At which pressure does the change in volume per atom of CoNi2RuSi8 (R-3m) reach -5.80 %, within 0.20 %? We answer this with PBEsol calculations in the unnamed code. Only the settings 3, 6, 9 and 12 GPa are available for runs.

A first run at 3 GPa gives -1.65 %.

The first result, taken at an end of the range, was too high. That leaves settings on one side only, so we go on with 9 GPa, which yields -4.49 %.

A straight line through the last two runs reaches the target at about 11.8 GPa. The nearest available setting is 12 GPa, which gives -5.75 %.

That is close enough to the target of -5.80 %, and we are done after three runs.